We look for a crystal with a formation energy of −1.58 eV/atom, give or take 0.10 eV/atom, among 11 crystals that contain titanium. The formation energy is computed for one candidate after another, with PBE in CP2K. The table below lists the mean nearest-neighbour distance for each candidate, taken from earlier calculations.

```
candidate	structure	mean nearest-neighbour distance (Å)
ZrTi2NbN4	Cmmm	2.192
Sr2TiRuO6	I4/m	2.130
HfTiO4	I4_1/amd	1.860
Ti2SiO	Cmmm	2.155
Ti2Sb	I4/mmm	2.792
Ti2CN	C2/m	2.127
Ti7C2N5	C2/m	2.115
TiSiO4	P-3m1	1.699
TiAg3	Cu3Au type	2.945
TiTa2MoSi8	Pmm2	2.516
TiW4	R-3m	2.727
```

In earlier results for crystals that contain titanium, the ones whose mean nearest-neighbour distance is larger mostly have a formation energy that is higher, so the mean nearest-neighbour distance is a useful guide here.

First up is Ti2Sb, with a formation energy of −0.46 eV/atom.

The value lies above the target, and TiTa2MoSi8, whose mean nearest-neighbour distance of 2.516 Å is smaller, is tried next. The result is −0.29 eV/atom.

The step to TiTa2MoSi8 went against expectations and away from the target. The mean nearest-neighbour distance alone does not decide the outcome, and we continue from here. Being too high, this points towards a smaller mean nearest-neighbour distance. The candidate Ti7C2N5, with a mean nearest-neighbour distance of 2.115 Å, gives −1.58 eV/atom.

With that, the crystal we were after is found, after three runs.